# Na2S3 (Cmc2_1): the share of S replaced by Se that gives a chosen mean nearest-neighbour distance

The question here is the share of S replaced by Se at which the mean nearest-neighbour distance of Na2S3 (Cmc2_1) comes to 2.623 Å, within 0.010 Å. It is answered by calculations with r2SCAN+rVV10 in VASP. Calculations can be done at 0, 16.7, 66.7, 83.3 and 100 % and at no other setting.

The search begins at 66.7 %, with a result of 2.517 Å. Too low as it stands, the result leaves the direction open, so a second run is made at 100 %, giving 2.655 Å. The results at 66.7 % and 100 % enclose the target. The next run is therefore at 83.3 %, between them, and yields 2.581 Å. The results for the adjacent settings 83.3 % and 100 % enclose 2.623 Å, yet each lies outside the tolerance. The closest result belongs to 100 % and amounts to 2.655 Å. Joining the two results by a straight line gives an estimate of about 93 % for the target.